Finding the pressure that gives Rb2SrSnIBr5 (Pmmm) a chosen volume per atom

Here the pressure serves as the setting to be tuned. The goal is a volume per atom of 39.763 Å³ for Rb2SrSnIBr5 (Pmmm), within 0.200 Å³, as calculated with PBEsol in GPAW. The calculations are available only at the following settings: 0, 0.5, 1 and 2 GPa.

The search begins at 1 GPa, which gives 39.379 Å³. It is known that pressure lowers the volume per atom. With the current value too low, this fixes the side on which the next setting lies. The run at 0.5 GPa gave 40.260 Å³. The target of 39.763 Å³ lies between the results for 0.5 GPa and 1 GPa. These two settings are neighbours among those available. Neither result lies within the tolerance. The closer of the two is 1 GPa, with 39.379 Å³. A straight line between the two results reaches the target at about 0.78 GPa.